The task here is to find the biaxial strain in the (001) plane at which ZnHgPb6Se8 (P2/m) has a mean nearest-neighbour distance of 2.7709 Å, allowing 0.0007 Å either way. The calculations use PBE in VASP. I can only run the calculation at the following settings: -2.4, -1.2, 0, +1.2 and +2.4 %.

A run at 0 % comes first, and it yields 2.7723 Å.

That is too high, and a single run does not tell me which way to go, so I make a second run at +1.2 %. It gives 2.7690 Å.

The search ends without a match. 0 % and +1.2 % are neighbouring settings whose results bracket 2.7709 Å, yet both miss the tolerance. I report 0 % as the closest, at 2.7723 Å, and a linear interpolation puts the target near +0.5 %.